This entry records a search for the biaxial strain in the (0001) plane that brings the mean nearest-neighbour distance of Al3InO6 (R3) to 1.934 Å, with a tolerance of 0.001 Å. Each run uses MACE-MPA-0 in MACE. The settings open to calculation are limited to 0, +0.8, +1.6 and +2.4 %.

Starting at +1.6 %, the result is 1.925 Å. At this stage the result is too low. It is known that stretching a crystal usually moves its atoms apart, so the search moved to +2.4 %, which gave 1.934 Å. As this is within the tolerance around the target, the search ends.